Adjusting pressure to reach a chosen lattice parameter a in H2C3S2 (P2_1/c)

Calculations with rVV10 in the unnamed code were used to find the pressure that brought the lattice parameter a of H2C3S2 (P2_1/c) to 6.8885 Å, within 0.0200 Å. Runs were possible only at 0, 2, 4, 6 and 8 GPa.

Run 1 was made at 0 GPa and gave 7.2745 Å. Result too high. Because pressure usually shortens the lattice parameters, the search moved to 4 GPa, which returned 7.0123 Å. Fitting a straight line to the last two runs gave about 5.9 GPa. The closest setting on hand, 6 GPa, was run next and gave 6.9396 Å. A linear estimate placed the target at about 7.4 GPa. The run was made at 8 GPa instead, as the nearest possible setting, and gave 6.8845 Å. The result lay within the tolerance, so the search stopped there.

The table below records every run, in the order in which it was carried out.

```
pressure (GPa)   a (Å)
0               7.2745
4               7.0123
6               6.9396
8               6.8845
```